# Finding the strain along [0001] under uniaxial stress that gives Co3NiCu (R3m) a wanted volume per atom

At what strain along [0001] under uniaxial stress does Co3NiCu (R3m) have a volume per atom of 11.17 Å³, to within 0.01 Å³? I find out with calculations in LAMMPS, using EAM. Only the settings -1.6, -0.8, 0, +0.8 and +1.6 % are open to calculation.

At −1.6 % the result is 11.13 Å³.

The value so far is too low. Since stretching a crystal usually gives it more volume, I move to 0 %, which gives 11.22 Å³.

A linear estimate from the last two runs puts the target near −0.89 %. I run at −0.8 %, the closest available setting, and get 11.17 Å³.

This meets the target of 11.17 Å³ within the tolerance, so no further run is needed.